This workflow searches 12 crystals of space group R-3m for one whose Fermi velocity equals 4.2 ×10⁵ m/s to within 0.1 ×10⁵ m/s, calculating candidates one after another with r2SCAN in VASP. The following table gives the mean nearest-neighbour distance of the candidates, taken from calculations made earlier.

```json
[
  {"candidate": "W2N", "mean nearest-neighbour distance (Å)": 2.1708},
  {"candidate": "TiTaSi2", "mean nearest-neighbour distance (Å)": 2.5457},
  {"candidate": "Cd2TeS", "mean nearest-neighbour distance (Å)": 2.8464},
  {"candidate": "Hg2TeSe", "mean nearest-neighbour distance (Å)": 2.9375},
  {"candidate": "MnPdO2", "mean nearest-neighbour distance (Å)": 1.9969},
  {"candidate": "TiAlN2", "mean nearest-neighbour distance (Å)": 2.0497},
  {"candidate": "GaInBi2", "mean nearest-neighbour distance (Å)": 3.0067},
  {"candidate": "GaInAs2", "mean nearest-neighbour distance (Å)": 2.7172},
  {"candidate": "Ir", "mean nearest-neighbour distance (Å)": 2.7125},
  {"candidate": "GaCuTe2", "mean nearest-neighbour distance (Å)": 2.7980},
  {"candidate": "Ti2SiN", "mean nearest-neighbour distance (Å)": 2.2362},
  {"candidate": "Ca2N", "mean nearest-neighbour distance (Å)": 2.4262}
]
```

Among crystals of space group R-3m, earlier results show that those with a larger mean nearest-neighbour distance mostly have a higher Fermi velocity. This guides the choice of the next candidate. Beginning with Cd2TeS, the workflow obtains a Fermi velocity of 4.5 ×10⁵ m/s. Since the result lies above the target, a crystal with a smaller mean nearest-neighbour distance is taken next: GaCuTe2, at 2.7980 Å, which gives 6.6 ×10⁵ m/s. Here the rule of thumb fails: GaCuTe2 moves the result away from the target, showing that the mean nearest-neighbour distance alone does not determine it. The workflow continues with another candidate. With the last result too high, Ti2SiN is chosen next for its smaller mean nearest-neighbour distance of 2.2362 Å. Its calculation gives 4.2 ×10⁵ m/s. This crystal is therefore the one the search was looking for, and the search ends after three runs.